### Crystals that contain zinc: search for a given shear modulus

Goal: find among 10 crystals that contain zinc a crystal whose shear modulus is 26.66 GPa, within 0.70 GPa. Each candidate was calculated separately with PET-MAD-S 1.6+D3(BJ) in UPET 0.3.1.

The table below lists the mean nearest-neighbour distance of each candidate, taken from earlier calculations.

```
candidate    structure  mean nearest-neighbour distance (Å)
MgZnAsI           P3m1                                 2.54
ZnInAsSe           R3m                                 2.48
ZnGeN2            R-3m                                 2.07
Zn4HgSe2S3         R3m                                 2.37
Ba7SrZn4S12         Pm                                 2.60
ZnHgBiI           P3m1                                 2.73
Zn2BeHg3Se6         Cm                                 2.43
ZnIn2Se4          Aem2                                 2.51
ZnTe               R3m                                 2.63
Zn2Cd3HgSe6       P3m1                                 2.55
```

Earlier results had shown that, for crystals that contain zinc, the mean nearest-neighbour distance and shear modulus mostly move in opposite directions, a larger mean nearest-neighbour distance going with a lower shear modulus. This informed the choice.

The search began with Zn2BeHg3Se6. Its shear modulus was 20.40 GPa. The result fell short of the target, so we went to Zn4HgSe2S3, whose mean nearest-neighbour distance of 2.37 Å is smaller. It gave 26.49 GPa. This was the crystal we were looking for, so the search ended after two runs.